The aim is to find, among 11 crystals of space group P4/nmm, one with a bulk modulus of 38.3 GPa (tolerance 4.0 GPa). Each candidate is calculated in turn with PBEsol in VASP. The mean nearest-neighbour distance of each candidate is known from earlier calculations:

```
candidate  mean nearest-neighbour distance (Å)
BaMgSi                                  3.0023
ZrAl2Cu                                 2.7055
NaFeAs                                  2.5260
HfGeS                                   2.6243
CaAgTeF                                 2.6233
HfGeTe                                  2.8279
CsMgSb                                  3.2159
RbMgBi                                  3.2404
NaMgBi                                  3.0532
NaAgSe                                  2.8268
KMgBi                                   3.2036
```

In crystals of space group P4/nmm, the mean nearest-neighbour distance and bulk modulus have mostly moved in opposite directions in earlier results: a larger mean nearest-neighbour distance, a lower bulk modulus. That is used to pick the next candidate. CsMgSb first: 19.5 GPa. Below target, so the next candidate has a smaller mean nearest-neighbour distance: NaMgBi at 3.0532 Å. It gives 25.9 GPa. A linear estimate through the last two runs gives about 2.7380 Å in mean nearest-neighbour distance. The closest candidate not yet run is ZrAl2Cu, at 2.7055 Å. It gives 109.2 GPa. From a straight-line estimate the target should lie at a mean nearest-neighbour distance of about 3.0014 Å. Next is BaMgSi (3.0023 Å), giving 37.4 GPa. That is close enough to 38.3 GPa to be within the tolerance, so this crystal is the one sought.